Our task is to find, among 12 crystals of three elements, a crystal whose longitudinal speed of sound is 13.38 km/s, within 0.10 km/s. We use PET-OMat-S in UPET 0.3.1 and calculate one candidate after another. Earlier calculations give us the mean nearest-neighbour distance of every candidate, listed here:

```
candidate                  mean nearest-neighbour distance (Å)
TaCrP2 (Imm2)                                            2.412
SiGe8C (Imm2)                                            2.355
Ta2VC3 (P-3m1)                                           2.176
AlAgTe2 (P-4m2)                                          2.709
B4PN3 (Cm)                                               1.619
CoCu2Sn (Pmmn)                                           2.584
Cu4Ag3Rh (Pmm2)                                          2.643
Hf7CN6 (R-3m)                                            2.267
LiYTe2 (R-3m)                                            3.056
Al5Cu3Ag2 (C2/m)                                         2.514
BaSnO3 (cubic perovskite)                                2.268
CoNiCu (Imm2)                                            2.486
```

Earlier results for crystals of three elements show that those with a larger mean nearest-neighbour distance mostly have a lower longitudinal speed of sound. We use this to guide our choice.

We begin with Cu4Ag3Rh, and the result is 4.18 km/s. Too low. So we look for a smaller mean nearest-neighbour distance and choose B4PN3, at 1.619 Å. Its result is 13.34 km/s. This is the one we were after, with the target of 13.38 km/s met, and the search ends after two runs.